**Al3Ni2 (P-3m1): setting the c-axis product of resistivity and mean free path by pressure**

Using VASP with PBEsol, runs for Al3Ni2 (P-3m1) at different values of pressure are made until the c-axis product of resistivity and mean free path comes within 0.03 ×10⁻¹⁶ Ω m² of 17.96 ×10⁻¹⁶ Ω m². Runs can be done at 0, 2, 4 and 6 GPa only.

The search starts at 0 GPa, which gives 18.32 ×10⁻¹⁶ Ω m².

With the starting run at the edge of the range and its value too high, all remaining candidates lie on one side. Result for 2 GPa: 18.17 ×10⁻¹⁶ Ω m².

The target should fall at about 4.8 GPa, going by a straight line through the last two runs. 4 GPa is the nearest available choice and gives 17.96 ×10⁻¹⁶ Ω m².

That is within tolerance, so the search stops here.